Target for BiVO4 (I4_1/amd): in-plane stress of -3.5 GPa, tolerance 0.6 GPa. The setting varied is biaxial strain in the (100) plane. Calculations use r2SCAN in VASP 6.6.1. Runs are possible only at -1.6, -0.8, +0.8 and +1.6 %.

First run at -0.8 % gives -2.4 GPa. As more stretching needs more tensile stress, a value that is too high calls for a step toward -1.6 %. That run gives -5.2 GPa. Result of the search: no setting fits. The neighbours -1.6 % and -0.8 % bracket -3.5 GPa, but both lie outside the tolerance. Closest is -0.8 % with -2.4 GPa. A straight line through both results crosses -3.5 GPa at roughly -1.11 %.